**Strain normal to the plane of YNb3Mn3Ge6 (P6mm) as a function of biaxial strain in the (0001) plane**

Calculations with PBEsol in the unnamed code are used to find the biaxial strain in the (0001) plane that gives YNb3Mn3Ge6 (P6mm) a strain normal to the plane of -0.40 %, with a tolerance of 0.09 %. Runs are available at -1.6, -0.8, +0.8 and +1.6 % and at no intermediate or further settings.

At -0.8 %, the first calculation gives 0.44 %. The result so far is too high. Since a crystal that is stretched in a plane usually gets thinner across it, the next run used +0.8 %, which gave -0.43 %. This is within the tolerance, so the search ends after two runs.